Which of 9 crystals that contain beryllium has a minimum optical phonon frequency of 126.2 cm⁻¹, within 2.0 cm⁻¹? To find out, we calculate the minimum optical phonon frequency for one candidate after another with PBEsol in the unnamed plane-wave code.

For each candidate, the bulk modulus is known from earlier work, and the table below summarises it.

```
candidate   structure  bulk modulus (GPa)
Be2GeSnAs4        I-4                70.8
KBeN             Cmce                54.9
Be2GaCuS4       I-42m                93.3
BeHg2S3          Imm2                69.2
Zn3Be2SeS4      I-4m2                82.3
Be2AlCuS4       I-42m                94.2
Na2BeSnS4         I-4                35.8
BeAl2SiP4       I-42m                91.0
Zn4BeSe5          I-4                67.7
```

For crystals that contain beryllium, earlier results suggest that the bulk modulus and the minimum optical phonon frequency mostly rise together, so those with a higher bulk modulus tend to have a higher minimum optical phonon frequency. This guides the choice. A first calculation for BeHg2S3 gives a minimum optical phonon frequency of 26.8 cm⁻¹. Because the result is too low, we choose Be2AlCuS4 next, whose bulk modulus of 94.2 GPa is higher. Its value is 125.7 cm⁻¹. With this result the search is complete, as this crystal is the one we set out to find.